The share of P replaced by Sb is varied until the volume per atom of BP (zinc blende), calculated with PBE in VASP, lies within 0.300 Å³ of 11.908 Å³. The choice is limited to 0, 25, 50, 75 and 100 %, since runs are possible only there.

The search starts at 25 %, which gives 13.236 Å³.

The result lies above the target, and one run cannot tell which way to move. Trying 75 % gives 16.519 Å³.

The last two runs, joined by a straight line, point to about 5 %. At 0 %, the nearest available setting, the value is 11.746 Å³.

The result is within the tolerance, and no further run is needed.